**A prescribed lattice parameter c for Cu3Ge (P-6m2) and the share of Cu replaced by Fe required to reach it**

It is asked at which share of Cu replaced by Fe the lattice parameter c of Cu3Ge (P-6m2) reaches 8.267 Å, within 0.004 Å. The question is answered by calculations with PBEsol in GPAW 26.7.0. The settings open to calculation are restricted to 0, 3.7, 8.33 and 16.67 %.

The search is begun at 16.67 %, where 8.277 Å is obtained. A value that is too high was obtained in the first run, which used the end point of the range of settings. The remaining settings all lie on one side of it, and 8.33 % is taken next. It gives 8.264 Å. This value lies within the tolerance of the target, so the search is concluded after two runs.